Finding the shear strain between [11-20] and [1-100] that gives SiC (P6_3mc) a chosen band gap

At which shear strain between [11-20] and [1-100] does the band gap of SiC (P6_3mc) reach 2.40 eV, within 0.02 eV? Calculations with PBE in CP2K answer this. Calculations are available only at the following settings: 0, +1.2, +2.4 and +3.6 %.

The first run, at +2.4 %, gives 2.20 eV.

Too low, then. One result alone does not show the direction, so the next run is at 0 %. The result is 2.40 eV.

That is close enough to 2.40 eV, and the search stops after two runs.